Biaxial strain in the (11-20) plane required for a target bulk modulus in BN (wurtzite)

Which biaxial strain in the (11-20) plane brings the bulk modulus of BN (wurtzite) to 427.2 GPa, within 4.0 GPa? PBEsol calculations in Quantum ESPRESSO are made at several settings to find out. The available settings are limited to -1.6, -0.8, 0, +0.8 and +1.6 %.

The search starts at 0 %, which gives 385.4 GPa. With the result too low and only one run so far, a second is made at −1.6 %: 427.5 GPa. This is within the tolerance. The search ends after two runs. Exactly 427.2 GPa would follow at about −1.589 %, by interpolation between the runs.